At which shear strain between [001] and [110] does the band gap of BaTiO3 (cubic perovskite) come to 1.72 eV, within 0.01 eV? This is found out here by a series of calculations with PBE, carried out in Quantum ESPRESSO. The choice of settings is limited, since a run can be set up only at 0, +1.8, +3.6 and +5.4 %.

To begin with, a calculation is made at +5.4 %. It gives 1.61 eV. A value that is too low was found at the first setting, which lies at the edge of the available range. All remaining candidates are on one side of it. +1.8 % is therefore chosen, and the result is 1.72 eV. At +1.8 %, 1.72 eV is obtained, which is close enough to 1.72 eV. In total, two runs were needed.